Finding the strain along [0001] under uniaxial stress that gives Ti3AlC2 (P6_3/mmc) the wanted mean nearest-neighbour distance

The task was to determine the strain along [0001] under uniaxial stress that brings the mean nearest-neighbour distance of Ti3AlC2 (P6_3/mmc) to 2.229 Å within 0.002 Å. I used WC in SIESTA for this. As it stands, we can compute results at -1.5, 0, +1.5 and +3 % and at no other settings.

The first run, at 0 %, gave 2.224 Å.

It is known that stretching a crystal usually moves its atoms apart. As the value was too low, the next run used +3 %, and the result was 2.239 Å.

A linear estimate from the last two runs places the target at about +1.0 %. I ran the nearest available setting, +1.5 %, and obtained 2.232 Å.

The search ends without a suitable setting. Between the neighbouring settings 0 % and +1.5 %, the results enclose 2.229 Å, yet both fall outside the tolerance. The nearest is +1.5 %, at 2.232 Å, and linear interpolation places the target at roughly +0.9 %.

All runs referred to so far appear in the table below, in the sequence in which they were performed.

| strain (%) | mean nearest-neighbour distance (Å) |
|---|---|
| 0 | 2.224 |
| 3 | 2.239 |
| 1.5 | 2.232 |